### Strain along [001] under uniaxial stress required for a target volume per atom in GdRh3B (Pm-3m)

This search finds the strain along [001] under uniaxial stress for which GdRh3B (Pm-3m) reaches a volume per atom of 14.90 Å³, with a tolerance of 0.01 Å³. Runs use MACE-MPA-0 in MACE. The available settings are limited to -3.6, -2.4, -1.2 and 0 %. No other values can be run.

The first run, at -1.2 %, gives 14.97 Å³. Stretching a crystal usually gives it more volume. As the value is too high, -2.4 % is the next setting to try. It gives 14.89 Å³. That meets the target within the tolerance. The search stops here after two runs. The interpolated setting for exactly 14.90 Å³ is about -2.25 %.